Target: a band gap of 0.692 eV within 0.100 eV, among 13 crystals of four elements. Each candidate is calculated in turn with HSE06 in VASP. Each candidate with its mean atomic mass, known beforehand:

<table>
<tr><th>candidate</th><th>structure</th><th>mean atomic mass (u)</th></tr>
<tr><td>Sr2TiSnO6</td><td>Fm-3m</td><td>43.8</td></tr>
<tr><td>SrZnAsF</td><td>P4/nmm</td><td>61.7</td></tr>
<tr><td>Y3Si5N9O</td><td>Pbcm</td><td>30.5</td></tr>
<tr><td>Ca2RuBiO6</td><td>Fm-3m</td><td>48.6</td></tr>
<tr><td>AlCdAsSe</td><td>R3m</td><td>73.3</td></tr>
<tr><td>Ga2Cu2Te3S</td><td>Pc</td><td>85.2</td></tr>
<tr><td>Pb8Te3SeS4</td><td>Pm</td><td>140.5</td></tr>
<tr><td>AlGaAg2Te4</td><td>Pc</td><td>102.9</td></tr>
<tr><td>MgSnBiP</td><td>I2_12_12_1</td><td>95.7</td></tr>
<tr><td>Al3Ga2InSb6</td><td>P3m1</td><td>88.8</td></tr>
<tr><td>SnPb4TeSe4</td><td>R3m</td><td>139.1</td></tr>
<tr><td>InCuSi2O6</td><td>R3</td><td>33.1</td></tr>
<tr><td>Ag4WMoO8</td><td>F-43m</td><td>59.9</td></tr>
</table>

Earlier results for crystals of four elements show that a higher mean atomic mass mostly goes with a smaller band gap. This guides the choice of candidates.

For Ca2RuBiO6, the first candidate, band gap is 0.852 eV.

Above the target, so a higher mean atomic mass is tried next. Ag4WMoO8, at 59.9 u, gives 3.495 eV.

The result for Ag4WMoO8 runs against the rule of thumb, showing that more than mean atomic mass matters. The search continues. I need a lower value, so I go to a crystal with a higher mean atomic mass. For SnPb4TeSe4, with 139.1 u, I get 0.643 eV.

Close enough to 0.692 eV, so this is the crystal sought.